What strain along [010] under uniaxial stress brings AlB2AsP2 (Imm2) to the wanted minimum direct gap

We look for the strain along [010] under uniaxial stress that brings the minimum direct gap of AlB2AsP2 (Imm2) to 0.384 eV, allowing a deviation of 0.007 eV. Each run uses vdW-DF-cx in VASP 6.6.1. The structures used here come from an earlier relaxation with PBEsol. We are restricted to runs at -3, -2, -1 and 0 %.

At -3 %, the first calculation gives 0.420 eV.

Next comes -1 %, which gives 0.343 eV. It is chosen because the first run, made at the extreme setting, gave a value that was too high, so only settings on the opposite side are left to try.

A straight line through the last two runs reaches the target at about -2.1 %. The nearest available setting is -2 %, which gives 0.385 eV.

Since this value lies within the tolerance, no further run is needed.